The aim is to find which of 11 crystals of space group R-3c has a density of 8.80 g/cm³, within 0.20 g/cm³. The density is calculated with r2SCAN+D3(BJ) in the unnamed plane-wave code, one candidate at a time.

For all candidates, the mean atomic mass is known in advance, as shown below.

<table>
<tr><th>candidate</th><th>mean atomic mass (u)</th></tr>
<tr><td>Sr3LiSbO6</td><td>44.32</td></tr>
<tr><td>ScAlO3</td><td>23.99</td></tr>
<tr><td>Rh2O3</td><td>50.76</td></tr>
<tr><td>Mg3N2</td><td>20.19</td></tr>
<tr><td>LaAlO3</td><td>42.78</td></tr>
<tr><td>Sr3LiNbO6</td><td>41.70</td></tr>
<tr><td>LaGaO3</td><td>51.33</td></tr>
<tr><td>LiWO3</td><td>47.76</td></tr>
<tr><td>Al2O3</td><td>20.39</td></tr>
<tr><td>AlBiO3</td><td>56.79</td></tr>
<tr><td>LiOsO3</td><td>49.03</td></tr>
</table>

Among crystals of space group R-3c, a higher mean atomic mass has mostly gone together with a higher density in earlier results, and the search uses this as a guide.

The first candidate is LaGaO3, and its density comes out as 7.30 g/cm³. The value is below the target. The next candidate therefore has a higher mean atomic mass: AlBiO3, at 56.79 u, gives 8.86 g/cm³. This is the crystal the search was looking for, so no further candidates need to be checked.